# Which of the crystals that contain aluminium has the wanted Debye temperature?

Which of 9 crystals that contain aluminium has a Debye temperature of 326.5 K, within 7.0 K? I calculate the Debye temperature with PBE+D4 in VASP, one candidate at a time. The following list shows the mean atomic mass of all candidates, which is available before the search begins.

\begin{tabular}{lrr}
\hline
candidate & structure & mean atomic mass (u) \\
\hline
InAlSb2 & P-4m2 & 96 \\
GaAlSb2 & P-4m2 & 85 \\
Al5AuS8 & F-43m & 42 \\
AlSb & zinc blende & 74 \\
AlAs & wurtzite & 51 \\
AlIn3P4 & P-43m & 62 \\
Al3InP4 & P-43m & 40 \\
AlInP2 & P-4m2 & 51 \\
AlP & zinc blende & 29 \\
\hline
\end{tabular}

Earlier results for crystals that contain aluminium show that those with a higher mean atomic mass mostly have a lower Debye temperature. I use this to guide my choice. The first candidate is AlInP2. Its Debye temperature comes out as 376.2 K. To bring the value down, I go to a crystal with a higher mean atomic mass: AlIn3P4 (62 u). It gives 326.1 K. So this is the crystal the search was after, and I stop here.